We have 13 crystals that contain oxygen and want the one whose minimum direct gap is 2.1 eV, give or take 0.2 eV. Using G0W0@PBE in VASP, we compute the minimum direct gap candidate by candidate. For the structures, we relied on a prior relaxation with PBEsol. Each candidate's mean atomic mass is known in advance, and the table lists it.

```
candidate	structure	mean atomic mass (u)
NaScO2	R-3m	24.99
MgSnO3	cubic perovskite	38.20
ScAl3O6	Pm	22.19
BeSO4	I-4	17.51
La2ScAlO6	P4/mmm	44.58
GaInO3	R32	46.51
ScInO3	P6_3/mmc	41.55
Mg3ZnO4	Cmmm	25.29
Ca2TiSiO6	P4/mmm	25.21
YTaO4	I4_1/a	55.64
SrCaO2	P-6m2	39.92
ScTaPb2O6	P4/mmm	73.63
Tl3SbO3	R3m	111.84
```

The choice is guided by earlier results for crystals that contain oxygen, in which those with a higher mean atomic mass mostly have a smaller minimum direct gap.

Our first calculation, for Mg3ZnO4, gives 5.7 eV. Since the result is above the target, we pick ScTaPb2O6, with a higher mean atomic mass of 73.63 u. Result: 2.9 eV. That is too high, so next we take a crystal with a higher mean atomic mass: Tl3SbO3, whose mean atomic mass is 111.84 u. It gives 2.2 eV. Tl3SbO3 meets the target with 2.2 eV, after three runs in total.